Here the question is which of 12 crystals that contain zinc gives a maximum zone-centre phonon frequency without LO shift of 568 cm⁻¹. A deviation of 20 cm⁻¹ is allowed. The maximum zone-centre phonon frequency without LO shift is calculated candidate by candidate, using PBEsol in VASP 6.6.1. The table below shows the volume per atom for each candidate. These values come from earlier calculations.

| candidate | volume per atom (Å³) |
|---|---|
| ZnPbS2 (R-3m) | 20.347 |
| Zn2HgTe2Se (Imm2) | 28.155 |
| MgZn (CsCl type) | 17.281 |
| ZnGeBi2O6 (R3) | 12.195 |
| ZnPt2Sn (F-43m) | 16.299 |
| ZnAlAsS (R3m) | 21.110 |
| ZnHgSe2 (P3m1) | 25.578 |
| La2ZnSiO6 (P4/mmm) | 11.152 |
| MgZn2CdS4 (P3m1) | 21.383 |
| Zn4Te3Se (Pmm2) | 26.490 |
| ZnHgO2 (P3m1) | 14.266 |
| Zn2GaAgTe4 (I-42m) | 28.857 |

Among crystals that contain zinc, a larger volume per atom mostly goes with a lower maximum zone-centre phonon frequency without LO shift. Earlier results show this. We use it to pick the next candidate.

Start with Zn2GaAgTe4. The calculation gives 205 cm⁻¹. The result is below the target. A crystal with a smaller volume per atom is needed. ZnPbS2 has a volume per atom of 20.347 Å³, and it gives 269 cm⁻¹. That is too low. So the next crystal should have a smaller volume per atom. The choice is La2ZnSiO6, with a volume per atom of 11.152 Å³. It gives 891 cm⁻¹. A straight line through the last two results puts the target at a volume per atom of about 15.927 Å³. Among the crystals left, ZnPt2Sn comes nearest, at 16.299 Å³. It gives 162 cm⁻¹. A linear estimate points to a volume per atom of roughly 13.432 Å³. Of the remaining crystals, ZnHgO2 is closest, with 14.266 Å³. The calculation gives 560 cm⁻¹. This is the crystal we were looking for.